Task: among 9 crystals that contain strontium, find one with an elastic constant C11 of 175.03 GPa ± 5.00 GPa. Each candidate is calculated separately with PET-OMAD-S in UPET 0.3.1. The candidates and their mean nearest-neighbour distances, as obtained in earlier calculations:

| candidate | mean nearest-neighbour distance (Å) |
|---|---|
| SrMg2As2 (P-3m1) | 2.77 |
| SrSi2 (P4_132) | 2.66 |
| SrSb2O6 (P-31m) | 2.07 |
| Sr2InTlCd4 (R-3m) | 3.20 |
| SrTe (rock salt) | 3.30 |
| SrMg2AsP (P4mm) | 2.63 |
| NaSrSb (half-Heusler) | 3.27 |
| SrPd2P2 (I4/mmm) | 2.52 |
| BaSrSi4 (I-4m2) | 2.63 |

Guide for the choice: in earlier results for crystals that contain strontium, the elastic constant C11 was mostly lower where the mean nearest-neighbour distance was larger.

The first candidate is BaSrSi4, with an elastic constant C11 of 73.25 GPa. The value falls short of the target, so the next candidate has a smaller mean nearest-neighbour distance. SrSb2O6, at 2.07 Å, gives 217.43 GPa. Since that is too high, SrPd2P2, with a larger mean nearest-neighbour distance of 2.52 Å, is next. Result: 174.25 GPa. This crystal is the one sought, and the search ends here.